This search aimed to find the pressure that brings the density of ZnSnO2 (P4mm) to 5.88 g/cm³, within 0.04 g/cm³. All runs used PET-OMat-S+D3(BJ) in UPET 0.3.1. The possible settings were 0, 1, 2 and 4 GPa, and runs were restricted to these.

We started at 0 GPa, which gave 5.40 g/cm³.

Because pressure raises the density and the last result was too low, the next setting followed directly: 2 GPa. Its run gave 5.87 g/cm³.

With that, the target was met and the search was closed.